### The maximum zone-centre phonon frequency without LO shift of H4NF (P6_3mc) and the biaxial strain in the (0001) plane needed to hit the target

My goal was a maximum zone-centre phonon frequency without LO shift of 3186.5 cm⁻¹ for H4NF (P6_3mc), within 0.9 cm⁻¹, by adjusting the biaxial strain in the (0001) plane. I did the calculations in the unnamed code at the r2SCAN level. Runs are possible only at -1, -0.5, 0, +0.5 and +1 %.

The first calculation was at 0 %. It came out at 3189.5 cm⁻¹. Since the value was too high and one run says nothing about the direction, I checked −0.5 % too and found 3193.9 cm⁻¹. The last two runs, joined by a straight line, point to about +0.34 %. I went with +0.5 %, the closest I could do, which gave 3184.8 cm⁻¹. I ended without a setting that works. 0 % and +0.5 % are adjacent settings whose results bracket 3186.5 cm⁻¹, yet both miss the tolerance. +0.5 % comes closest at 3184.8 cm⁻¹, and interpolating linearly puts the target near +0.32 %.

I have put all of these runs in a table below, in the order they were done.

```
strain (%)  max. phonon at Γ, no LO shift (cm⁻¹)
0                                         3189.5
−0.5                                      3193.9
0.5                                       3184.8
```